### Tuning the mean nearest-neighbour distance of AlGaSbAs (R3m) through the biaxial strain in the (0001) plane

The question here is at which biaxial strain in the (0001) plane the mean nearest-neighbour distance of AlGaSbAs (R3m) comes to 2.543 Å, to within 0.002 Å. Calculations with MACE-MPA-0 in MACE 0.3.16 are used to find it. Only the following settings can be computed: -0.8, 0, +0.8 and +1.6 %.

A first run at +0.8 % gives a value of 2.540 Å. The result is too low. Physics helps with the next choice here: stretching a crystal usually moves its atoms apart. Following this, we move to +1.6 %, which gives 2.549 Å. Between +0.8 % and +1.6 % there is no further setting to try, and the target of 2.543 Å sits between their results without either one being close enough. We therefore report +0.8 %, whose result of 2.540 Å is the closer one. If the value changed linearly between the two, the target would be reached at about +1.07 %.